The aim is a minimum direct gap of 1.134 eV for Sn3SeS5 (P3m1), within 0.008 eV, and the biaxial strain in the (0001) plane needed for it is determined by calculation (PBE+D3(BJ), ABINIT 10.8.3). Runs are possible at -0.75, 0, +0.75 and +1.5 % and at no other settings.

A first run was made at 0 %, giving 1.156 eV. A second run at +0.75 % was needed, because the value was too high and one run alone gives no direction. It yielded 1.117 eV. With +0.75 %, the closest result of 1.117 eV is obtained, but it is not within the tolerance. The target of 1.134 eV is enclosed by the results for the neighbouring settings 0 % and +0.75 %. If a straight line is drawn between these two results, the target is reached at about +0.42 %.